For Zr3HfO8 (P-4m2), the density depends on the biaxial strain in the (100) plane. The aim is to find the setting that gives 6.93 g/cm³ within a tolerance of 0.01 g/cm³, and PBE calculations in Quantum ESPRESSO 7.5 are used for this. The settings at which a calculation may be performed are restricted to 0, +0.75, +1.5 and +2.25 %.

The first run, at 0 %, gives 6.99 g/cm³. The next setting is fixed by the observation that stretching a crystal usually lowers its density. As the present value is too high, the run is made at +1.5 %. It gives 6.86 g/cm³.

A straight line through the last two runs reaches the target at about +0.69 %. The nearest available setting is +0.75 %, which gives 6.92 g/cm³. This value is accepted, as it lies within the tolerance of the target.